A search was made among 10 crystals of space group P-3m1 for a longitudinal speed of sound of 5.457 km/s, within 0.200 km/s, with each candidate calculated in turn using PET-MAD-S 1.6 in UPET 0.3.1.

The table below gives the volume per atom of every candidate, as known from previous calculations.

```
candidate   volume per atom (Å³)
Cd2PbSe2S                  23.98
Ba3ZrSn2O9                 14.36
SiGe5                      22.41
Ti3V3Al2C4                 11.73
Ge3SeS2                    20.73
Ba3HfSn2O9                 14.26
La3CdHg2                   29.82
NbMoN2                     10.42
Ba3TiSn2O9                 13.65
SrAl2Ga2                   23.96
```

In earlier results for crystals of space group P-3m1, crystals whose volume per atom was larger mostly had a lower longitudinal speed of sound. Candidates were chosen with this in mind.

For NbMoN2, the first candidate, the calculated longitudinal speed of sound was 8.035 km/s. Being too high, the result led to the choice of Ge3SeS2, a crystal with a larger volume per atom of 20.73 Å³, which yielded 4.675 km/s. As the value fell short of the target, the next candidate was Ba3ZrSn2O9, whose volume per atom was smaller at 14.36 Å³. The result was 6.536 km/s. The search ended without a match. The results so far, together with the rule that guided the search, placed the volume per atom of the wanted crystal between 14.36 Å³ and 20.73 Å³, but none of the untried candidates had a volume per atom in that range. The closest result was that of Ge3SeS2, at 4.675 km/s.